**Tuning the minimum direct gap of V2ZnO6 (C2/m) by strain along [010] under uniaxial stress**

This search concerned the strain along [010] under uniaxial stress needed for V2ZnO6 (C2/m) to reach a minimum direct gap of 2.670 eV, within 0.007 eV. The minimum direct gap was calculated with r2SCAN, using VASP 6.6.1. Runs could be performed only at -3.6, -2.4, -1.2 and 0 %.

At 0 %, the first run gave 2.532 eV.

At the outermost setting the value was too low. This left the settings on one side only, and of these -2.4 % was taken next. It gave 2.588 eV.

Continuing in the same direction as the last step, a run at -3.6 % gave 2.666 eV.

The search was therefore finished, having reached 2.670 eV within the tolerance.